I was looking for one among 13 crystals of space group Cmcm with a mean nearest-neighbour distance of 2.111 Å, to within 0.030 Å. Each candidate was calculated in turn in VASP using PBE. I already had the mean atomic mass for all candidates:

```
candidate  mean atomic mass (u)
Mn3Ga                     58.63
ZrSi2                     49.13
MgV2O4                    27.17
TiSi2                     34.68
NaClO4                    20.41
Co4Pd                     68.43
Na2FeO4                   23.69
AuPdSi2                   89.89
NaCrF3                    26.40
SrCuBiS3                  76.05
HfSi2                     78.22
CsKCl2                    60.73
MgFe2O4                   28.57
```

For crystals of space group Cmcm, a higher mean atomic mass had mostly gone with a larger mean nearest-neighbour distance in earlier results. I chose candidates with that in mind. First I calculated CsKCl2. Its mean nearest-neighbour distance was 3.193 Å. The result was above the target, so the next candidate needed a lower mean atomic mass. I chose NaClO4 (20.41 u), which gave 1.624 Å. A straight line through the last two results put the target at a mean atomic mass of about 32.92 u. Of the crystals left, TiSi2 came nearest (34.68 u), and it gave 2.504 Å. The last two points, on a straight line, pointed to a mean atomic mass of about 28.31 u. Among the remaining crystals, MgFe2O4 with 28.57 u was closest. It gave 2.001 Å. After four runs, I stopped the search with nothing found. The target was 2.111 Å. The results and the search rule put the wanted mean atomic mass between 28.57 u and 34.68 u, and no candidate left untried had a mean atomic mass there. The nearest we got was MgFe2O4, with 2.001 Å.